The question was at which pressure the volume per atom of SiGeN2O (Cc) would be 13.10 Å³, with a tolerance of 0.06 Å³. It was answered by runs with PBE in GPAW. At no setting other than 0, 2, 4 and 6 GPa was a run possible.

A first calculation at 0 GPa yielded 13.28 Å³. The value so far was too high. Since pressure lowers the volume per atom, the next run used 2 GPa, which gave 12.99 Å³. The search ended without a matching setting. Between 0 GPa and 2 GPa, which were adjacent, the results bracketed 13.10 Å³ without either lying within the tolerance. The nearest value, 12.99 Å³, belonged to 2 GPa. A straight line through both results crossed 13.10 Å³ near 1.2 GPa.